The question for Si4Ge2SnC3 (R3m) is this: at which pressure does its lattice parameter c come to 44.01 Å, within 0.02 Å? Calculations with PET-OMat-S in UPET will tell us. The only settings at which we can run the calculation are 0, 1.5, 3 and 4.5 GPa.

We begin at 1.5 GPa, where the calculation yields 44.17 Å. We know that pressure usually shortens the lattice parameters. With the current value too high, this points us toward 3 GPa, and the run there gives 44.06 Å. We are moving in the right direction but have not gone far enough. Continuing to 4.5 GPa, we obtain 43.97 Å. No available setting meets the target of 44.01 Å. It lies between the results for 3 GPa and 4.5 GPa, which are neighbours, but both miss the tolerance. Of these, 4.5 GPa comes closest with 43.97 Å, and linear interpolation places the target at about 3.8 GPa.

All of the runs described above appear in the table below, which keeps them in the order in which they were made.

\begin{tabular}{lr}
\hline
pressure (GPa) & c (Å) \\
\hline
1.5 & 44.17 \\
3 & 44.06 \\
4.5 & 43.97 \\
\hline
\end{tabular}